Adjustment of thickness of a film with (101) faces to reach the required mean nearest-neighbour distance of TiAu4 (I4/m)

Objective: find the thickness of a film with (101) faces at which the mean nearest-neighbour distance of TiAu4 (I4/m) reaches 2.76 Å, within 0.01 Å. Method: PET-OMat-S calculations in UPET. The accessible settings are limited to 6.7, 10.1, 13.5 and 16.9 Å.

Run 1 at 6.7 Å: 2.69 Å. The first run used an end setting of the range and the result was too low. Only settings on one side remain. The next run uses 13.5 Å, which gives 2.78 Å. The target lies between the results at 6.7 Å and 13.5 Å, so the next run is at 10.1 Å, between the two. It gives 2.76 Å. The target of 2.76 Å is met within tolerance, and the search stops here.

The following table records each run described above, in the order performed.

```
thickness (Å)	mean nearest-neighbour distance (Å)
6.7	2.69
13.5	2.78
10.1	2.76
```